**The strain along [0001] under uniaxial stress that gives ScAl2In3N6 (P3m1) a chosen mean nearest-neighbour distance**

This entry finds the strain along [0001] under uniaxial stress at which the mean nearest-neighbour distance of ScAl2In3N6 (P3m1) reaches 2.017 Å, within 0.001 Å. Calculations with PET-OMAD-S in UPET supply each value. Runs are possible at 0, +1.5, +3 and +4.5 % only.

The first run, at 0 %, gives 2.008 Å.

The current value is too low. It is known that stretching a crystal usually moves its atoms apart. This points the search to +1.5 %, and the run there gives 2.013 Å.

The last two runs, joined by a straight line, point to about +2.7 %. The search takes +3 %, the nearest available, and obtains 2.019 Å.

The settings +1.5 % and +3 % are neighbours, and the target of 2.017 Å lies between their results, but neither result falls within the tolerance. The closest is +3 %, with 2.019 Å. A straight line between the two results reaches the target at about +2.5 %.